Finding the volume per atom that gives CdTe (zinc blende) a target band gap

Here the goal is a band gap of 1.09 eV for CdTe (zinc blende), to within 0.01 eV, by adjusting the volume per atom. I did the calculations with RPBE+D3(BJ) in VASP 6.6.1. Keep in mind that I can only compute at 30.947, 32.263, 32.922 and 33.58 Å³.

First I tried 33.58 Å³. That gives 0.96 eV. A run at one limit of the range gave a value that is too low. The search can only move inward from there. Next comes 32.263 Å³, with a result of 1.09 eV. That meets the target within the tolerance, after two runs.